Calculations with MACE-MPA-0 in MACE 0.3.16 are used to answer one question: at which biaxial strain in the (001) plane does Sr2ZrHfO6 (P2_1/c) reach a volume per atom of 14.1 Å³, within 0.1 Å³? Not every setting can be computed. The runs are limited to 0, +0.8, +1.6 and +2.4 %.

At +1.6 %, the starting point, the value comes out as 14.4 Å³.
Here the result is too high. Since stretching a crystal usually gives it more volume, we can tell where to look rather than guess. The next run uses 0 %, and it yields 14.1 Å³.
That value is near enough to the target, so we stop after two runs.